Screening films with (0001) faces for a target band gap

Goal: a band gap of 2.1 eV, within 0.1 eV, among 10 films with (0001) faces. One candidate per run, calculated with PBE in the unnamed plane-wave code.

The mean nearest-neighbour distance of every candidate is known from earlier calculations and is listed below.

```
candidate        crystal structure                     film  mean nearest-neighbour distance (Å)
Al(0001)                  P6_3/mmc                    4.7 Å                               2.8403
La2O3(0001)                  P-3m1                   18.6 Å                               2.4401
Y2O3(0001)                    R-3c                   10.1 Å                               2.1742
Rh2O3(0001)                   R-3c                    9.3 Å                               1.9873
Co3Mo(0001)               P6_3/mmc                    4.1 Å                               2.4029
SnO2(0001)                  P3_121                    8.5 Å                               1.9728
Co(0001)                       hcp                   10.1 Å                               2.4400
Mg2TiSnO6(0001)                  –   9 Å, Sn at the surface                               1.9093
Al3Co2(0001)                     –  12 Å, Co at the surface                               2.4907
Ti(0001)                    P6/mmm                   14.9 Å                               2.6704
```

For films with (0001) faces, the band gap is mostly smaller where the mean nearest-neighbour distance is larger, according to earlier results. The next candidate is chosen on this basis.

The first candidate is Rh2O3(0001), with a band gap of 0.5 eV.

This is too low, so the next candidate has a smaller mean nearest-neighbour distance: Mg2TiSnO6(0001), with 1.9093 Å. It gives 2.1 eV.

This is the crystal being looked for. The search ends after two runs.